Aim of these runs: find the biaxial strain in the (100) plane at which the minimum direct gap of WMo3Se2S6 (Cm) comes to 0.83 eV within 0.03 eV. Method: PBE, program: CP2K 2026.2. I did not relax the structures with the method used for these numbers. They were relaxed with r2SCAN+D3(BJ) first. The settings available to me are 0, +1.5, +3 and +4.5 %, and no others.

At +3 % the first run gives 1.02 eV. The value is above the target, but one point is not enough to know which way to go. At 0 % I get 1.43 eV. Taking the last two points as a straight line puts the target at roughly +4.4 %, so I go to +4.5 %, the nearest setting. It gives 0.82 eV. That is within the tolerance, so I stop here after three runs.